This search looked among 11 crystals of two elements for one with a mean nearest-neighbour distance of 2.2125 Å, within 0.0400 Å, calculating one candidate after another with HSE06 in VASP. The mean atomic mass of each candidate was already known and is listed below.

```
candidate           mean atomic mass (u)
ScP (rock salt)                    37.97
PbF2 (fluorite)                    81.73
HfO2 (P2_1/c)                      70.16
ZrO2 (P2_1/c)                      41.07
SnTe (CsCl type)                  123.16
ZnTe (P6_422)                      96.49
ZnS (rock salt)                    48.72
SiC (P-3m1)                        20.05
PtW3 (Pm-3n)                      186.65
BeSe (zinc blende)                 43.99
Ag3Hg (Cu3Au type)                131.05
```

The choice was guided by earlier results for crystals of two elements, in which a higher mean atomic mass mostly went with a larger mean nearest-neighbour distance. PbF2 came first and gave a mean nearest-neighbour distance of 2.5766 Å. This was too high, so a crystal with a lower mean atomic mass came next: ZrO2, whose mean atomic mass was 41.07 u. It gave 2.0831 Å. A straight line through the last two results put the target at a mean atomic mass of about 51.73 u. Of the candidates left, ZnS came nearest, at 48.72 u, and gave 2.5368 Å. Being too high, the result pointed to a lower mean atomic mass. BeSe (43.99 u) was calculated next and gave 2.2271 Å. This crystal met the target within the tolerance, so the search ended here.